Among 8 crystals of space group R3c that contain selenium, a band gap of 0.973 eV, within 0.040 eV, is sought. Each candidate is calculated in turn with r2SCAN in VASP.

Earlier calculations give the volume per atom for each candidate, as follows.

| candidate | volume per atom (Å³) |
|---|---|
| Au3AsSe3 | 24.284 |
| K3NbSe4 | 32.601 |
| K3SbSe4 | 32.717 |
| LiTaSe3 | 22.102 |
| Ag3SeNO3 | 14.917 |
| Na3AsSe3 | 25.026 |
| Cu3AsSe3 | 19.337 |
| Ag3AsSe3 | 23.905 |

Among crystals of space group R3c that contain selenium, those with a larger volume per atom have mostly had a larger band gap in earlier results, and the search uses this.

Cu3AsSe3 is calculated first and gives 0.501 eV. The result lies below the target, so Au3AsSe3 is tried next, as its volume per atom is larger (24.284 Å³). It gives 1.340 eV. Drawing a straight line through the two most recent results points to a volume per atom of roughly 22.120 Å³. Among the candidates left, LiTaSe3 lies closest, at 22.102 Å³, and its calculation returned 0.990 eV. This meets the target within the tolerance, so the search ends here with this crystal.